This section determines the biaxial strain in the (001) plane at which TeO2 (P4_12_12) has an effective hole mass of 2.3 mₑ, within 0.1 mₑ, using LAK in VASP 6.6.1. At present, runs can be set up at 0, +1, +2 and +3 % only.

With the first setting, +3 %, the value is 3.6 mₑ. A value that is too high, from a first run at an extreme setting, leaves settings on one side only. Next in line was +1 %, which gave 2.4 mₑ. With this, the search is complete after two runs.